To find the thickness of a film with (100) faces that gives ThSeO (P4/nmm) a band gap of 1.839 eV within 0.070 eV, I ran a series of r2SCAN calculations with VASP 6.6.1. Only a fixed set of settings could be run, namely 4, 6, 8 and 10 Å.

The first run, at 4 Å, gave 3.221 eV. Since the first result, taken at the outermost setting, was too high, only one direction was left to explore. The next run used 8 Å and returned 2.164 eV. The direction was correct, the distance not. At 10 Å, further along, the result was 1.838 eV. Since this value lies within the tolerance, no further runs were needed, and the search took three runs in total.

All of the calculations discussed above are summarised in the following table in order of execution.

```
thickness (Å)  band gap (eV)
4                      3.221
8                      2.164
10                     1.838
```